We want a volume per atom of 10.663 Å³ for SrGeO3 (cubic perovskite), within 0.040 Å³. The setting to change is the pressure. All runs are PBEsol calculations in Quantum ESPRESSO. Only a fixed set of settings can be used. These are 0, 5, 10 and 15 GPa.

We begin with 15 GPa and obtain 10.228 Å³.

So far the result is too low. Because pressure lowers the volume per atom, the next setting is 10 GPa. It gives 10.445 Å³.

A straight line through the last two runs reaches the target at about 5.0 GPa. The nearest available setting is 5 GPa. It gives 10.691 Å³.

It is within the tolerance. So three runs were enough to reach the target.